## Picking a crystal from crystals of three elements by its Young's modulus

Which of 13 crystals of three elements had a Young's modulus of 237 GPa, within 20 GPa? To find out, we calculated the Young's modulus of one candidate at a time, using PET-OMat-S in UPET 0.3.1. For each candidate, the mean nearest-neighbour distance was available from earlier calculations, and we gathered these values into the table below.

| candidate | mean nearest-neighbour distance (Å) |
|---|---|
| ZnCdSe2 (P3m1) | 2.5387 |
| Ta2NbC3 (Immm) | 2.2330 |
| CsKAu2 (P4/mmm) | 3.5452 |
| Ga2PtRu (P4/mmm) | 2.6366 |
| TiGa2Ag (Heusler) | 2.7927 |
| Ti4TaC5 (R-3m) | 2.1777 |
| Ti4Ir7Ge6 (Im-3m) | 2.5956 |
| ZrPdSi2 (P4/mmm) | 2.7751 |
| La6AlSb (P4/mmm) | 3.5223 |
| CoCuGe2 (Pmn2_1) | 2.3801 |
| Ti5SnN6 (C2/m) | 2.1511 |
| TiZnO3 (R-3) | 1.9173 |
| ScInN2 (P2/m) | 2.2806 |

Our choice was guided by earlier results for crystals of three elements. In those, a larger mean nearest-neighbour distance had mostly come with a lower Young's modulus. As the first candidate we took CsKAu2. The result was 16 GPa. This was too low, so next we chose a crystal with a smaller mean nearest-neighbour distance: ZrPdSi2, whose mean nearest-neighbour distance is 2.7751 Å. It gave 76 GPa. Since the value was too low, the next candidate needed a smaller mean nearest-neighbour distance. We took Ta2NbC3 (2.2330 Å), which gave 439 GPa. A straight line through the last two results put the target at a mean nearest-neighbour distance of about 2.5347 Å. Of the candidates left, ZnCdSe2 came nearest (2.5387 Å), and it gave 51 GPa. We drew a straight line through the last two results. It reached the target at a mean nearest-neighbour distance of about 2.3922 Å, so we took CoCuGe2, the closest remaining candidate at 2.3801 Å. It gave 107 GPa. Too low. We moved to a crystal with a smaller mean nearest-neighbour distance and chose ScInN2, at 2.2806 Å. Its result was 254 GPa. The value lay within the tolerance, so this crystal was the one, and the search was complete after six runs.